This section looks for the biaxial strain in the (0001) plane at which Co2Ni2Cu (R3m) has a mean nearest-neighbour distance of 2.406 Å. A deviation of 0.001 Å is allowed. The calculations use LDA in Quantum ESPRESSO 7.5. Runs are possible only at the following settings: -0.75, 0, +0.75 and +1.5 %.

The first run, at 0 %, gives 2.412 Å. So far the result is too high. Since stretching a crystal usually moves its atoms apart, the next setting should be -0.75 %. The run with -0.75 % gives 2.406 Å. The target of 2.406 Å is met within the tolerance. The search took two runs.